Among 12 crystals with the rock-salt structure, the one sought has a band gap of 5.016 eV, allowing 0.200 eV. Its band gap is obtained candidate by candidate with HSE03 in VASP. The crystal structures had been relaxed with PBEsol before these calculations. Known values of mean atomic mass for all candidates are listed below.

```
candidate  mean atomic mass (u)
MgSe                       51.6
PtSe                      137.0
InSb                      118.3
SrTe                      107.6
CuBr                       71.7
GaN                        41.9
KBr                        59.5
CaO                        28.0
NaBr                       51.4
BaS                        84.7
AlN                        20.5
HgSe                      139.8
```

Earlier results for crystals with the rock-salt structure show that those with a higher mean atomic mass mostly have a smaller band gap. This guides the choice among the candidates.

For AlN, the first candidate, the calculation gives 5.715 eV. Since the result exceeds the target, CaO follows, its mean atomic mass being higher at 28.0 u. The result is 5.037 eV. Here the crystal that was looked for is found, and no further candidates are needed.